# Finding the thickness of a film with (100) faces that brings GaAlN2 (Pmn2_1) to a chosen electron affinity

To find where the electron affinity of GaAlN2 (Pmn2_1) comes to 3.79 eV, within 0.02 eV, we vary the thickness of a film with (100) faces and calculate each setting with LDA in CP2K 2026.2. The structures come from an earlier relaxation with PBEsol. Only the settings 4.7, 6.3, 7.9 and 9.4 Å are available for calculation.

The first run, at 6.3 Å, gives 3.84 eV. This exceeds the target. A second setting, 7.9 Å, tells us more: it gives 3.80 eV. This one is within the tolerance, and the search finishes.